At what pressure does Si3PbC (C2/m) reach a lattice parameter a of 11.1203 Å, to within 0.0100 Å? To find out, we run rev-vdW-DF2 calculations in VASP 6.6.1 at several settings. The set of settings that can be run is fixed to 0, 2, 4 and 8 GPa.

The first run, at 8 GPa, gives 10.9876 Å. So far the value is too low, and pressure usually shortens the lattice parameters. That points to 4 GPa as the next setting, and it gives 11.0756 Å. A linear estimate from the last two runs suggests 2.0 GPa. The nearest setting on offer is 2 GPa, and it gives 11.1265 Å. The result of 11.1265 Å at 2 GPa is within tolerance, and the search ends here after three runs.